The aim is to find the biaxial strain in its plane at which ZrBrN (single layer) has an ionisation energy of 6.41 eV, within 0.01 eV. The runs use PBEsol in GPAW. Structure relaxation was done earlier, with LDA. Calculations are available only at -2, -1, 0, +1 and +2 %.

The first run is made at 0 %. The result is 6.35 eV. This is too low. One run does not show which way to go. A second run is made at +2 %. It gives 6.47 eV. A straight line through the last two runs reaches the target at about +1.0 %. The nearest available setting is +1 %. It gives 6.41 eV. This is within the tolerance, and the search ended.